Which of 14 crystals of two elements has a density of 10.42 g/cm³, within 0.40 g/cm³? I worked through them one at a time with PBEsol calculations in VASP 6.6.1. I started from the mean atomic mass, which is known for all candidates:

```
candidate   structure  mean atomic mass (u)
GeB4               Cm                  23.2
PtRu7           Im-3m                 112.8
LaAu             Cmcm                 167.9
MnAl6            Cmcm                  31.0
MnIr3        P6_3/mmc                 157.9
Ta2As3           Pnma                 117.3
GeSe         wurtzite                  75.8
Si5Ge           P-6m2                  35.5
Ni3Sn           Fm-3m                  73.7
CoGe         P6_3/mmc                  65.8
Mn3C             Pnma                  44.2
GaSb           P6/mmm                  95.7
Al7Ag           P-6m2                  37.1
Ni3Si      Cu3Au type                  51.0
```

Earlier results for crystals of two elements suggest that the density is mostly higher when the mean atomic mass is higher. That guided my choice.

For Al7Ag, my first candidate, the density is 3.77 g/cm³. That is too low. The next candidate has a higher mean atomic mass. It is GaSb, at 95.7 u, and it gives 6.76 g/cm³. The straight line through the last two points hits the target around a mean atomic mass of 167.4 u. LaAu is closest among the rest, with 167.9 u, and gives 10.50 g/cm³. So this is the crystal I was looking for.